### Finding the biaxial strain in the (001) plane that gives Ge4TeSe3 (Pm) its target volume per atom

At which biaxial strain in the (001) plane does the volume per atom of Ge4TeSe3 (Pm) hit 23.5 Å³, within 0.1 Å³? We find out by running rev-vdW-DF2 calculations in VASP. The choice is restricted to the settings we can actually run, which are -3, -2, -1 and 0 %.

The first run, at 0 %, gives 24.7 Å³. So far the result is too high. We know that stretching a crystal usually gives it more volume, so that points to -1 % as the next setting. It gives 24.3 Å³.

A linear estimate from the last two points puts the target near -3.0 %, so we run the closest setting, -3 %, and get 23.5 Å³. Good enough: it is inside the tolerance band around 23.5 Å³, so no further runs are needed.